In this example we search 11 crystals of three elements for one with a minimum direct gap of 1.8 eV, within 0.1 eV. Each candidate's minimum direct gap is calculated in turn with LAK in VASP 6.6.1. Note for beginners: the structures were not relaxed with the same method. That step was done beforehand with PBE+D3(BJ).

The mean atomic mass is already known for all the candidates. It is listed below.

| candidate | structure | mean atomic mass (u) |
|---|---|---|
| MoSeS | R3m | 68.99 |
| ZnSnO2 | P4mm | 54.02 |
| In6Se5S | Cm | 92.99 |
| MoAsF | R3m | 63.29 |
| TaAlCl8 | P2 | 49.15 |
| ZrPtSe4 | P2/m | 100.36 |
| BiSbS3 | R3m | 85.38 |
| BiSbSe3 | R3m | 113.53 |
| W2SeS3 | P3m1 | 90.47 |
| BiSbTe3 | R3m | 142.71 |
| Al4Se3S | P3m1 | 47.11 |

In earlier results for crystals of three elements, the mean atomic mass and the minimum direct gap mostly move in opposite directions, with a higher mean atomic mass going with a smaller minimum direct gap. This tells us which candidate to pick.

The search starts with BiSbTe3, for which we obtain 0.3 eV. We are below the target, so we go to In6Se5S, whose mean atomic mass is lower at 92.99 u. This gives 1.2 eV. A linear estimate from the last two results suggests a mean atomic mass of about 59.84 u. Among those left, MoAsF is nearest at 63.29 u. Its result is 1.7 eV. This lies within the tolerance, so we have found our crystal after three runs.